Using HSE03 in VASP, we calculate the band gap of 14 crystals of space group P-3m1 one by one until a value of 1.511 eV, within 0.200 eV, is found. The calculations start from structures that had been relaxed with r2SCAN.

As a guide, the known values of the mean atomic mass are listed below for each candidate.

\begin{tabular}{lr}
\hline
candidate & mean atomic mass (u) \\
\hline
K2IrF6 & 43 \\
NaAg3C2O6 & 39 \\
K3NaTe2O8 & 37 \\
BaCd2As2 & 102 \\
K2GeF6 & 29 \\
Al7InAs8 & 56 \\
K3NaSe2O8 & 30 \\
BaCd2Sb2 & 121 \\
K2RhF6 & 33 \\
BaCd2P2 & 85 \\
Zr2As2S & 73 \\
FePdTe2 & 104 \\
Al7InN8 & 26 \\
Al7InP8 & 34 \\
\hline
\end{tabular}

Earlier results for crystals of space group P-3m1 show that those with a higher mean atomic mass mostly have a smaller band gap. This tendency guides the choice among the candidates.

A first calculation for BaCd2Sb2 yields 0.381 eV. Because this is too low, the search moves to FePdTe2, a crystal with a lower mean atomic mass of 104 u. Its result is 0.000 eV. Against the expected trend, FePdTe2 moves the result away from the target, which shows that the mean atomic mass is not all that counts. We continue the search. Since the result is too low, the next candidate should have a lower mean atomic mass. We choose BaCd2P2, with 85 u, and obtain 1.340 eV. No further crystals need to be examined, since this one meets the target within the tolerance.